For Ir5Sn7 (I4mm), the biaxial strain in the (001) plane is sought at which the volume per atom equals 19.3 Å³, with a tolerance of 0.1 Å³. The values are obtained from calculations with PET-OMAD-S in UPET. The set of permitted settings comprises -4.5, -3, -1.5 and 0 % and nothing beyond these.

The first run, at 0 %, gives 19.7 Å³. The result so far is too high. The relation that stretching a crystal usually gives it more volume determines the side on which the search continues, and the calculation at -3 % yields 19.0 Å³.

A linear estimate based on the last two results places the target near -1.7 %. The run is therefore made at -1.5 %, the closest available setting, and yields 19.3 Å³. This agrees with the target within the tolerance, so no further calculation is required.

The following table summarizes all runs in the order in which they were performed.

```
strain (%)	volume per atom (Å³)
0	19.7
-3	19.0
-1.5	19.3
```